## The volume per atom of Hg4Se3S (P3m1) as a function of biaxial strain in the (0001) plane

We searched for the biaxial strain in the (0001) plane that brought the volume per atom of Hg4Se3S (P3m1) to 28.46 Å³, to within 0.06 Å³, using AM05 calculations in SIESTA 5.4.2. Only a fixed set of settings was available for the simulations: -2.4, -1.2, 0, +1.2 and +2.4 %.

At 0 %, the starting point, the result was 27.85 Å³. With the current value too low, the search drew on a basic fact: stretching a crystal usually gives it more volume. Following it, the next run was made at +1.2 % and gave 28.17 Å³. A straight line through the last two runs reached the target at about +2.3 %. The nearest available setting was +2.4 %, which gave 28.49 Å³. That was close enough to 28.46 Å³, and the search ended after three runs.

The following table gathers the runs described so far, from first to last.

```
strain (%),volume per atom (Å³)
0,27.85
1.2,28.17
2.4,28.49
```